The target was a minimum direct gap of 0.91 eV for SiGe (wurtzite), with a tolerance of 0.03 eV, and the setting to find was the biaxial strain in the (0001) plane. All runs used HSE06 in PySCF. All structures had been relaxed with r2SCAN first, and the calculations here were done on those. The calculations could only be run at 0, +1.2, +2.4 and +3.6 %.

The starting point was 0 %, and the run there gave 1.14 eV. The result from the first run, made at an end setting, was too high. Because no setting existed past that end, the search could only continue in one direction, and +2.4 % gave 0.68 eV. A straight line through the last two runs reached the target at about +1.2 %. The nearest available setting was +1.2 %, which gave 0.91 eV. Since that was close enough to 0.91 eV, no further runs were needed.